NbWSi2Ge2 (C2/m): finding the right biaxial strain in the (001) plane for a target mean nearest-neighbour distance

Task: tune the biaxial strain in the (001) plane until NbWSi2Ge2 (C2/m) has a mean nearest-neighbour distance of 2.6650 Å, within 0.0020 Å. All runs are PBEsol in GPAW. The available settings are limited to -1.6, -0.8, 0, +0.8 and +1.6 %, and the answer must be sought among these.

We started at 0 % and got 2.6619 Å. +0.8 % is the next setting to try, since the current value is too low and stretching a crystal usually moves its atoms apart. It comes out at 2.6704 Å. This search ends without a match. The target, 2.6650 Å, lies between the results of the neighbouring settings 0 % and +0.8 %, and neither is close enough. 0 % comes nearest, giving 2.6619 Å. A linear estimate puts 2.6650 Å at roughly +0.29 %.